This search looks among 14 crystals of three elements for a maximum zone-centre phonon frequency without LO shift of 482 cm⁻¹, within 20 cm⁻¹, calculating one candidate at a time with PET-OMAD-S in UPET. Earlier calculations give the mean nearest-neighbour distance for each candidate, as listed below.

```
candidate          mean nearest-neighbour distance (Å)
AlCuIr (Imma)                                   2.4475
BaLaAl8 (Cmmm)                                  2.7728
Li2GaAu (F-43m)                                 2.6571
Si2Ge3C (P3m1)                                  2.1567
Hf3CN2 (P2/m)                                   2.2523
InB2N3 (P3m1)                                   1.6196
ScNbS3 (R-3)                                    2.4945
TaWMo2 (P2/m)                                   2.7277
InMo3Se3 (P6_3/m)                               2.6961
BaAuSb (P6_3/mmc)                               3.0219
PtSnS4 (P2/m)                                   2.4032
SrMoS4 (I4_1/a)                                 2.3266
Cd5Se4S (I-4m2)                                 2.6034
Al3SbAs4 (P-43m)                                2.5048
```

Among crystals of three elements, a larger mean nearest-neighbour distance has mostly gone with a lower maximum zone-centre phonon frequency without LO shift in earlier results. The search uses this as a guide.

Starting with Al3SbAs4, the maximum zone-centre phonon frequency without LO shift comes out as 331 cm⁻¹. SrMoS4 follows, as its mean nearest-neighbour distance of 2.3266 Å is smaller and the last result was too low. The result is 490 cm⁻¹. With the target of 482 cm⁻¹ met within the tolerance, this crystal is the one that was looked for.